We look for a crystal with an elastic constant C13 of 182.44 GPa, allowing 5.00 GPa, among 11 crystals of space group P4/mmm. One candidate at a time is calculated with PBEsol in VASP 6.6.1. Values of the formation energy for all candidates, known from earlier calculations, are given here.

<table>
<tr><th>candidate</th><th>formation energy (eV/atom)</th></tr>
<tr><td>AlCuIr2</td><td>-0.3605</td></tr>
<tr><td>Ba2TiTaO6</td><td>-3.1416</td></tr>
<tr><td>HgPd</td><td>-0.2306</td></tr>
<tr><td>PdPt</td><td>-0.0330</td></tr>
<tr><td>Pb4TeSe2S</td><td>-0.4709</td></tr>
<tr><td>Ti2TaRu3</td><td>-0.6098</td></tr>
<tr><td>RbLaSn2O6</td><td>-2.2206</td></tr>
<tr><td>TiNb3</td><td>0.0277</td></tr>
<tr><td>Mg2ZrTiO6</td><td>-2.5854</td></tr>
<tr><td>Cu2AgIr</td><td>0.1742</td></tr>
<tr><td>BaZr2PbO6</td><td>-2.9745</td></tr>
</table>

For crystals of space group P4/mmm, previous results suggest a simple guide: where the formation energy is higher, the elastic constant C13 is mostly higher as well. The candidates are picked with this in mind.

The search starts with BaZr2PbO6, which gives 87.34 GPa.

The value is too low. A higher formation energy should help, so Ti2TaRu3 (-0.6098 eV/atom) is next. Its result is 184.59 GPa.

The search ends with this crystal, after two runs.